The objective is to find, among 14 crystals of space group R-3m, a crystal whose elastic constant C11 is 48.56 GPa within 10.00 GPa. Each candidate is calculated separately with PET-OMat-S in UPET. The candidates and their mean nearest-neighbour distance, as obtained in earlier calculations, are listed in the table below.

| candidate | mean nearest-neighbour distance (Å) |
|---|---|
| NiAuS2 | 2.3027 |
| Ru6GeAs | 2.5132 |
| Li2Cr3SO8 | 1.8823 |
| Ca3Gd2Mg3 | 3.2492 |
| GdLuTe2 | 3.0495 |
| Ca3Mn2O8 | 1.8421 |
| Li2GaNi3 | 2.5270 |
| SmLuTe2 | 3.0505 |
| Al4Sn | 2.8715 |
| Ni4CuAuSn2 | 2.5679 |
| Hf5Al2C3 | 2.4127 |
| GaInN2 | 2.2146 |
| Bi2SbCl | 3.1018 |
| ScTaC2 | 2.2529 |

Within crystals of space group R-3m, earlier results show a lower elastic constant C11 for most of those with a larger mean nearest-neighbour distance. This serves as a guide in choosing among the candidates.

1. For Al4Sn, the first candidate, the calculated elastic constant C11 is 86.85 GPa.
2. With the result too high, a candidate with a larger mean nearest-neighbour distance is selected, namely GdLuTe2 at 3.0495 Å. It yields 82.82 GPa.
3. The result lies above the target, so Bi2SbCl is taken next because of its larger mean nearest-neighbour distance of 3.1018 Å. It gives 86.81 GPa.
4. The result for Bi2SbCl moved away from the target, contrary to the rule of thumb. This indicates that the mean nearest-neighbour distance is not the sole factor. The search continues. Since the result exceeds the target, the next candidate should have a larger mean nearest-neighbour distance. This is Ca3Gd2Mg3 (3.2492 Å), which gives 49.87 GPa.

The search is therefore complete, with this crystal as the result after four runs.